This section describes a search among 12 tantalum-doped crystals for a change in volume per atom of −1.11 %, with a tolerance of 0.10 %. Calculations are performed with PBEsol in VASP, one candidate at a time.

Earlier calculations provide the distance to the site's neighbours for each candidate. These values are collected below.

| candidate | crystal structure | defect | mean distance to neighbours (Å) |
|---|---|---|---|
| ZrVC2 | R-3m | Ta-doped, cell of 28 atoms | 2.182 |
| TiO2 | I4_1/amd | Ta-doped, cell of 30 atoms | 1.975 |
| YIr2Si2 | P4/nmm | Ta-doped, cell of 30 atoms | 3.116 |
| TiPtSn | half-Heusler | Ta-doped, cell of 24 atoms | 2.648 |
| Zr2CN | R-3m | Ta-doped, cell of 28 atoms | 2.248 |
| Ca2Nb2O7 | Fd-3m | Ta-doped, cell of 44 atoms | 1.973 |
| TiNbCN | P4/mmm | Ta-doped, cell of 32 atoms | 2.161 |
| NaLiCrO4 | Cmcm | Ta-doped, cell of 28 atoms | 1.856 |
| Hf2CN | C2/m | Ta-doped, cell of 32 atoms | 2.246 |
| Hf | hcp | Ta-doped, cell of 36 atoms | 3.091 |
| IrO2 | P4_2/mnm | Ta-doped, cell of 24 atoms | 1.980 |
| WMoO6 | Cmcm | Ta-doped, cell of 32 atoms | 1.937 |

Candidates are selected using a trend found in earlier results for tantalum-doped crystals: those with a larger distance to the site's neighbours mostly have a smaller change in volume per atom.

A first calculation is made for Ta-doped Ca2Nb2O7, yielding 0.06 %. A larger distance to the site's neighbours is sought in the next candidate because the last result lies above the target. This leads to Ta-doped Hf2CN, with 2.246 Å, which gives −0.63 %. The last result exceeds the target. A candidate with a larger distance to the site's neighbours is therefore calculated: Ta-doped Zr2CN (2.248 Å), which yields −1.07 %. The search ends here, since this crystal reaches the target of −1.11 % within the tolerance after three runs.